We look for the strain along [11-20] under uniaxial stress at which the volume per atom of ZnS (P6_3mc) reaches 19.05 Å³, within 0.02 Å³, and answer this with PBEsol calculations in the unnamed code. At present the workflow accepts just the settings -2, -1, 0, +1 and +2 %.

We start at 0 % and get 19.22 Å³. The last run leaves the value too high. It is known that stretching a crystal usually gives it more volume. Accordingly, the next run takes -2 %, giving 19.05 Å³. This falls within the tolerance, which completes the search in two runs.